### Finding the pressure that gives CuAgCl2 (R-3m) a chosen mean nearest-neighbour distance

The task is to find the pressure at which CuAgCl2 (R-3m) has a mean nearest-neighbour distance of 2.4247 Å, within 0.0060 Å, using PBEsol in VASP. The choice is limited to 0, 4, 8, 12 and 16 GPa, since runs are possible only there.

At 0 GPa, the first run gives 2.5555 Å. The value so far is too high. Since pressure usually brings the atoms closer together, the next setting is 4 GPa, which gives 2.5105 Å. A linear estimate from the last two runs puts the target near 11.6 GPa. The closest available setting is 12 GPa, which gives 2.4491 Å. A straight line through the last two runs reaches the target at about 15.2 GPa. The nearest available setting, 16 GPa, gives 2.4267 Å. That is close enough to 2.4247 Å. The search needed four runs in all.